For Ta2Al3C4 (P6_3/mmc), we look for the strain along [1-100] under uniaxial stress that gives a volume per atom of 11.249 Å³ (within 0.008 Å³). Calculations with r2SCAN in VASP will tell us. The available settings are -1, 0, +1 and +2 %. No values in between can be computed here.

First try: 0 %. This gives 11.140 Å³. So far the value is too low. Since stretching a crystal usually gives it more volume, the search moves to +1 %. That run gives 11.194 Å³. From a straight line through the last two results, we expect the target near +2.0 %. The nearest setting on offer is +2 %. There we get 11.248 Å³. That meets the tolerance. No further runs are needed.